**Screening sodium-doped crystals by maximum gap near the Fermi level**

We have 12 sodium-doped crystals. We want one whose maximum gap near the Fermi level is 2.23 eV, give or take 0.10 eV. Candidates are calculated one by one with PBEsol in the unnamed code.

From earlier calculations we have the change in volume per atom of all candidates. The table lists them.

```
candidate  crystal structure                      defect  change in volume (%)
Sc4C3                  I-43d  Na-doped, cell of 28 atoms                   0.1
Li2ScInO4              I-4m2  Na-doped, cell of 32 atoms                   1.8
SrO2                    Cmcm  Na-doped, cell of 48 atoms                  -0.4
K2PdCl4               P4/mmm  Na-doped, cell of 28 atoms                  -2.2
AgMo2BiO8                I-4  Na-doped, cell of 48 atoms                  -0.1
LiTaO3                   R3c  Na-doped, cell of 40 atoms                   2.1
Mg2AlAgS4              I-42m  Na-doped, cell of 40 atoms                   1.0
Li2S            antifluorite  Na-doped, cell of 48 atoms                   1.8
K2NbSbO6                Pmm2  Na-doped, cell of 40 atoms                  -0.5
Li7TaO6                   R3  Na-doped, cell of 28 atoms                   3.6
LiO                 P6_3/mmc  Na-doped, cell of 72 atoms                   1.7
CaSc2O4                 Cmcm  Na-doped, cell of 42 atoms                   0.0
```

Earlier work on sodium-doped crystals helps here. In those crystals, the maximum gap near the Fermi level mostly rises as the change in volume per atom rises. So we pick candidates accordingly.

Start with Na-doped LiTaO3. The calculated maximum gap near the Fermi level is 3.67 eV.

This is above the target. Next comes Na-doped Sc4C3, whose change in volume per atom is smaller: 0.1 %. It gives 0.28 eV.

A straight line through the last two results puts the target at a change in volume per atom of about 1.3 %. Of the candidates left, Na-doped Mg2AlAgS4 comes nearest, at 1.0 %, and it gave 2.24 eV.

So this crystal is the one sought. We stop here.